This section looks for the biaxial strain in the (001) plane at which the mean nearest-neighbour distance of Ti3Ga2Ni3B (Amm2) is 2.3236 Å, within 0.0003 Å. All runs use PBEsol in VASP 6.6.1. The accessible settings are limited to -1, 0, +1 and +2 %, and no intermediate values can be run.

Starting at 0 %, the result is 2.3157 Å. It is known that stretching a crystal usually moves its atoms apart. With the current value too low, the search moves to +2 %, and the run returns 2.3238 Å. Here the result falls within the tolerance, which concludes the search. By interpolation, the setting for exactly 2.3236 Å is about +1.95 %.